### Finding the thickness of a film with (311) faces that gives Mg2Si (antifluorite) a chosen mean nearest-neighbour distance

Goal of this search: a mean nearest-neighbour distance of 2.6676 Å for Mg2Si (antifluorite), with a tolerance of 0.0070 Å. The setting varied is thickness of a film with (311) faces. Calculations use r2SCAN in the unnamed plane-wave code. For this search, the available settings are 5.7, 11.4, 17.2 and 22.9 Å. Values in between cannot be calculated.

The first run, at 5.7 Å, gives 2.5256 Å.
Because the first run sat at the end of the range and came out too low, only one side can be searched. 17.2 Å is tried next. It yields 2.6396 Å.
The change helped, but the target is not reached yet. Next is 22.9 Å, further along. It gives 2.6652 Å.
This is within the tolerance. The search ends.